Which of 15 films with (11-20) faces that contain selenium has an ionisation energy of 6.0 eV, within 0.1 eV? We calculate the ionisation energy with LDA in SIESTA, one candidate at a time.

We know the band gap of each candidate from earlier calculations, and the table shows these values.

```
candidate        crystal structure                    film  band gap (eV)
ZnHgTeSe(11-20)               P3m1                   6.4 Å          1.790
Mg4Se3S(11-20)                 R3m                  10.3 Å          2.822
Zn2TeSe(11-20)                 R3m                   8.3 Å          1.883
Zn2CdSe3(11-20)               P3m1                   8.1 Å          1.907
Pb2TeSe(11-20)                R-3m                   8.9 Å          0.910
CdHgSeS(11-20)                P3m1                   6.4 Å          1.682
Zn2SeS(11-20)                 P3m1                   5.8 Å          2.764
NaAlSeS(11-20)                 R3m                  12.6 Å          1.897
CaPbTeSe(11-20)                  –  9 Å, Se at the surface          1.480
Sc2SeC(11-20)                  R3m                   5.6 Å          0.899
GeSnTeSe(11-20)                R3m                   8.3 Å          0.651
ZnSe(11-20)               wurtzite                   7.9 Å          2.382
MgPbTeSe(11-20)                R3m                   8.5 Å          1.373
Cd2TeSe(11-20)                P3m1                   8.9 Å          1.616
MgZnSeS(11-20)                P3m1                   4.0 Å          3.316
```

To choose among the candidates, the search uses what earlier results show for films with (11-20) faces that contain selenium, namely that a larger band gap mostly comes with a higher ionisation energy.

We begin with Cd2TeSe(11-20) and obtain 5.8 eV. Since the value is too low, we choose Zn2TeSe(11-20), with a larger band gap of 1.883 eV. The calculation gives 5.7 eV. Against the rule of thumb, Zn2TeSe(11-20) takes us further from the target. The band gap does not decide the outcome alone. A larger band gap should raise the value, so we try ZnSe(11-20) (2.382 eV) and find 6.0 eV. This value meets the target of 6.0 eV, so the search has found its crystal.